Looking for a crystal with a chosen elastic constant C12 among crystals of space group Fm-3m

Among 11 crystals of space group Fm-3m, I searched for the one whose elastic constant C12 is 125 GPa, with a tolerance of 5 GPa. I calculated the elastic constant C12 for each candidate in turn using LDA in SIESTA 5.4.2. From earlier calculations, I already knew the formation energy of each candidate. These values are listed here:

```
candidate  formation energy (eV/atom)
TiSnH6                          0.233
Ba2LiBrO6                      -1.931
Ba2TiPbO6                      -2.880
Cs2CdPbI6                      -1.402
Cs2CdPbF6                      -2.786
TiSnF6                         -3.226
Sr2VAlO6                       -3.383
TiSnBr6                        -1.236
TiSnPb2O6                      -2.284
Ba2CaMoO6                      -3.222
Ba2NaBrO6                      -1.900
```

For crystals of space group Fm-3m, earlier results suggest that the elastic constant C12 is mostly lower when the formation energy is higher. I used this rule to pick candidates.

The first candidate I calculated was Ba2TiPbO6, and its elastic constant C12 came out as 90 GPa.

This was too low, so I chose a crystal with a lower formation energy next: TiSnF6, whose formation energy is -3.226 eV/atom. It gave 20 GPa.

The result for TiSnF6 moved away from the target, against the rule of thumb, so the formation energy is clearly not all that matters. I continued the search anyway. Because the result was too low, I looked for a lower formation energy and chose Sr2VAlO6 at -3.383 eV/atom. I got 125 GPa.

I took this crystal as the answer, having made three runs.